# Finding a crystal with a set transverse speed of sound among crystals that contain arsenic

Out of 11 crystals that contain arsenic, we want the one with a transverse speed of sound of 3.064 km/s within 0.050 km/s. The transverse speed of sound comes from r2SCAN+D3(BJ)-ATM calculations in the unnamed code, done candidate by candidate.

We have the mean atomic mass for all candidates in hand. Here it is.

```
candidate,mean atomic mass (u)
Ga2SbAs (P3m1),84.0
Al2SbAs (P3m1),62.7
Al3AsP2 (P3m1),36.3
In3AsP2 (Imm2),80.2
GaIn3As3P (Amm2),83.7
In4SbAsP2 (Pmm2),89.7
AlGaAsP (I2_12_12_1),50.7
In4SbAs3 (P-43m),100.7
InAs (zinc blende),94.9
GaIn3SbAs3 (Amm2),95.1
Al2In2SbAsP2 (Pmm2),67.8
```

Earlier results for crystals that contain arsenic show that those with a higher mean atomic mass mostly have a lower transverse speed of sound. We use this to guide the choice among the candidates.

We start with Ga2SbAs, which gives 2.648 km/s. Since we fell short, we look for a lower mean atomic mass. Al2In2SbAsP2, at 67.8 u, gives 2.841 km/s. A linear estimate from the last two results points to a mean atomic mass of about 49.1 u. The closest remaining candidate is AlGaAsP, at 50.7 u. It gives 3.582 km/s. Fitting a straight line to the last two results gives an estimated mean atomic mass of 62.7 u. Al2SbAs, at 62.7 u, is the best match left. It yields 3.056 km/s. This is close enough to the target of 3.064 km/s, and the search ends with this crystal after four runs.